## Finding the thickness of a film with (11-20) faces that gives MgZnO2 (P3m1) a target mean nearest-neighbour distance

Find the thickness of a film with (11-20) faces for which the mean nearest-neighbour distance of MgZnO2 (P3m1) is 1.924 Å, to within 0.001 Å. The mean nearest-neighbour distance comes from PET-MAD-S 1.6 calculations in UPET. The available settings are 4.9, 6.6, 8.2 and 9.9 Å. There are no runs at any other setting.

The first run is at 8.2 Å and gives 1.919 Å. That is too low, and one run does not tell us which way to go. So a second run at 6.6 Å: it gives 1.903 Å. That took us further off. On the other side, at 9.9 Å, the result is 1.924 Å. That is close enough to 1.924 Å, within the tolerance, so the search ends after three runs.